## Selecting among crystals that contain copper by formation energy

Which of 14 crystals that contain copper has a formation energy of -0.188 eV/atom, within 0.030 eV/atom? To answer this, the formation energy is calculated with PBE in CP2K 2026.2 for one candidate after another. The following table gives the mean atomic mass of every candidate. These values are known beforehand.

```
candidate,structure,mean atomic mass (u)
Al2CuAg,Heusler,56.3
InCu2Au,F-43m,109.7
ZrZn2Cu4GeS8,Amm2,50.3
NaCuH2O2,P-4m2,20.1
AlCuAg,I4mm,66.1
Al8NiCuIr2,C222,60.2
MgHfCu2O4,P-3m1,49.2
Al4CuRu,P4/nmm,45.4
Al5Ni2Cu3,P4/mmm,44.3
CuPdSi2Ge2,R3m,61.9
CuAuAs,P4/nmm,111.8
Ba2CuTe3,P-6,120.2
Ni2CuGe2,Pmma,65.2
Al7Ni2Cu3Ru2,P4mm,49.9
```

For crystals that contain copper, earlier results indicate that the formation energy is mostly higher where the mean atomic mass is higher. The choice of candidates follows this trend.

The search begins with AlCuAg. Its formation energy is -0.097 eV/atom. This is too high, so the next candidate has a lower mean atomic mass: Al8NiCuIr2, whose mean atomic mass is 60.2 u. It gives -0.464 eV/atom. Since the value is too low, the next choice is Ni2CuGe2, with a higher mean atomic mass of 65.2 u. The result is -0.203 eV/atom. That value is close enough to -0.188 eV/atom, so this crystal is the one sought, found after three runs.